Question: which biaxial strain in the (001) plane gives CrPbO4 (Cmmm) a volume per atom of 12.058 Å³, within 0.020 Å³? It is answered by runs with SevenNet-l3i5 in SevenNet. Only the following settings are available: -1, -0.5, 0, +0.5 and +1 %.

To begin, −0.5 % is tried, giving 12.123 Å³.

The value so far is too high. Since stretching a crystal usually gives it more volume, the next setting is −1 %, which gives 12.047 Å³.

This is within the tolerance, so the search ends here.

Between the runs, an interpolation gives about −0.928 % for exactly 12.058 Å³.